At what thickness of a film with (010) faces does the mean nearest-neighbour distance of ZrHfN (Cmmm) reach 2.224 Å, within 0.001 Å? Calculations with PET-MAD-S 1.6 in UPET 0.3.1 were used to find out. Bear in mind that we can only look at 3.8, 7.7, 11.5 and 15.4 Å, since those are the settings for which runs can be done here.

A first calculation at 3.8 Å yields 2.217 Å. The first run sat at one end of the available settings and its value came out too low. That leaves only the settings on one side, so the next run uses 11.5 Å, which gives 2.230 Å. Because the target lies between what 3.8 Å and 11.5 Å gave, we chose 7.7 Å, which sits between the two, and got 2.224 Å. That is close enough to the target of 2.224 Å, and the search ends.